Here the thickness of a film with (110) faces is varied until the calculated mean nearest-neighbour distance of AlP (zinc blende) lies within 0.001 Å of 2.366 Å. All runs use PET-OMat-S in UPET. No runs can be made between the listed settings, which are 5.8, 9.7, 13.5 and 17.4 Å.

The first run, at 9.7 Å, gives 2.356 Å. As the result is too low and the direction of change is not yet known, the workflow tries 13.5 Å next and obtains 2.361 Å.

The direction of the last step was right but its size was too small, so 17.4 Å is tried next and gives 2.366 Å. Since the result falls inside the tolerance, the search is complete after three runs.

Taken together, the runs described in this section are summarised below in the order in which they were made.

\begin{tabular}{lr}
\hline
thickness (Å) & mean nearest-neighbour distance (Å) \\
\hline
9.7 & 2.356 \\
13.5 & 2.361 \\
17.4 & 2.366 \\
\hline
\end{tabular}